The question is at which strain along [001] under uniaxial stress the band gap of Zn3Te2Se (I-4m2) reaches 2.644 eV, within 0.006 eV. I answered it with PBE0@PBE calculations in GPAW. I took the crystal structures from an earlier relaxation with PBEsol and did not relax them again. For this I'm restricted to runs at -1.2, 0, +1.2 and +2.4 %.

My first run was at 0 %, which gives 2.691 eV. The value is above the target, and with a single point I can't tell the direction, so I tried -1.2 % next, which gives 2.731 eV.

Fitting a straight line to the last two points puts the target near +1.4 %, so I ran the closest available setting, +1.2 %, and got 2.647 eV. This is close enough to 2.644 eV, so no further runs were needed.